The aim of this series is to determine at which strain along [100] under uniaxial stress the volume per atom of ZrTiCN (P4/mmm) reaches 11.027 Å³, within 0.010 Å³. Calculations with PBEsol in VASP 6.6.1 are used to answer this. Only the settings -1.5, 0, +1.5 and +3 % are open to calculation in the present work.

The initial run was made at 0 % and produced 11.123 Å³.

Because stretching a crystal usually gives it more volume, a value that is too high indicates which side of the range to pursue. The run at −1.5 % was chosen on that basis and yields 11.028 Å³.

This value agrees with the target of 11.027 Å³ within the tolerance, and the search ends here.